Using VASP with PBE, we search for the biaxial strain in the (001) plane at which the strain normal to the plane of YFeCu (Imma) equals -2.2 % within 0.2 %. The runs are restricted to -2, -1, +1 and +2 %, and no other settings can be used.

We start at -1 %, which gives 1.1 %. The value so far is too high. Since a crystal that is stretched in a plane usually gets thinner across it, the next setting should be +1 %, which gives -1.1 %. A straight line through the last two runs reaches the target at about +2.0 %. The nearest available setting is +2 %, which gives -2.1 %. That is within the tolerance, so the search finishes after three runs.

For reference, all of the runs are collected in the following table in the order they were made.

| strain (%) | normal strain (%) |
|---|---|
| -1 | 1.1 |
| 1 | -1.1 |
| 2 | -2.1 |